The task is to find the biaxial strain in the (0001) plane at which TiTa2V5C4 (P3m1) has a volume per atom of 11.68 Å³. A deviation of 0.03 Å³ is allowed. Each run uses MACE-MPA-0 in MACE. The runs are limited to -4.5, -3, -1.5 and 0 %.

The first run is at 0 %. It gives 11.91 Å³. So far the result is too high. Since stretching a crystal usually gives it more volume, we move to -3 %. The result is 11.48 Å³. Draw a straight line through the last two results. It meets the target near -1.6 %. The closest setting we can use is -1.5 %, which gives 11.70 Å³. This value is close enough to the target. No further runs are needed.